Matching a wanted maximum zone-centre phonon frequency without LO shift within crystals of three elements

Task: among 15 crystals of three elements, find one whose maximum zone-centre phonon frequency without LO shift is 258.09 cm⁻¹, within 20.00 cm⁻¹. Candidates are computed one after another. We use MACE-MPA-0 in MACE 0.3.16. Below, each candidate appears with its known mean atomic mass.

```
candidate  structure  mean atomic mass (u)
HfTa3O8         Cmmm                  70.8
LuY3O6            R3                  53.8
NiPd5Ge3        Amm2                  89.9
ZrPtSi          Pnma                 104.8
CdCu2Sn        P-6m2                  89.6
AlInS3          C2/m                  47.6
Mn3FeRu12      Im-3m                  89.6
HfVO4         P2_1/c                  48.9
AlNO4           P2_1                  17.5
TaW5N6          P3m1                  98.7
Pd6SiGe2         P-6                  90.2
GeSnO3            Cm                  47.9
In2BP3          P3m1                  55.6
ZnPbS2          R-3m                  84.2
HfCo3C2       P6/mmm                  63.2
```

We limit the rule to crystals of three elements. For these, earlier results show that a higher mean atomic mass mostly means a lower maximum zone-centre phonon frequency without LO shift. The next candidate is chosen accordingly.

1. The first candidate is CdCu2Sn. Its maximum zone-centre phonon frequency without LO shift comes out as 208.15 cm⁻¹.
2. The result lies below the target. So we move to a lower mean atomic mass. HfTa3O8, with 70.8 u, gives 591.91 cm⁻¹.
3. The value is too high. We choose ZnPbS2, whose mean atomic mass is higher, at 84.2 u. It returns 257.62 cm⁻¹.

The result meets 258.09 cm⁻¹. So this crystal is the answer.